## Finding the share of P replaced by N that gives Al3Ga2InP6 (Cm) a chosen lattice parameter b

I looked for the share of P replaced by N at which the lattice parameter b of Al3Ga2InP6 (Cm) reaches 3.521 Å, within 0.040 Å, by calculating it with PBE in SIESTA. Only 0, 16.7, 66.7, 83.3 and 100 % can be used as settings.

Starting at 0 %, I obtain 3.962 Å. First run: an extreme setting, and the value is too high. There is nothing further out in that direction, so the search moves the other way. 66.7 % gives 3.501 Å. The value is within the tolerance, so the search was complete after two runs. Interpolated between the calculated points, the setting for exactly 3.521 Å is roughly 63.8 %.